At which pressure does the change in volume per atom of MgZnNi (Imma) reach -2.77 %, within 0.30 %? We answer this with calculations using PBEsol in VASP 6.6.1. Only the settings 3, 6, 9 and 12 GPa can be used for the runs, so we have to pick from this list.

For a start, we try 9 GPa, which gives -6.86 %. Since the value is too low and we do not yet know which way to go, we add a run at 3 GPa, which gives -2.58 %.

We have hit the target of -2.77 % closely enough, so no more runs are needed. In total the search took two runs. Interpolating between the runs, the value would be exactly -2.77 % at about 3.27 GPa.